Find the pressure for which the effective electron mass of ScGe3H3O6 (R3m) equals 0.775 mₑ, within 0.009 mₑ. The calculations use GLLB-SC and run in GPAW 26.7.0. Structure relaxation was done earlier, with r2SCAN. The runs can be done at 0, 1.5, 3 and 6 GPa. No other settings are possible.

At 0 GPa, the first calculation gives 0.952 mₑ.

Since the first run sits at the end of the range and gives a value that is too high, only one direction is open. We try 3 GPa. This gives 0.826 mₑ.

We moved in the right direction but fell short. We go on to 6 GPa. The result is 0.769 mₑ.

This is within the tolerance, so the search ends.

If we interpolate between the runs, the value 0.775 mₑ lies at about 5.68 GPa.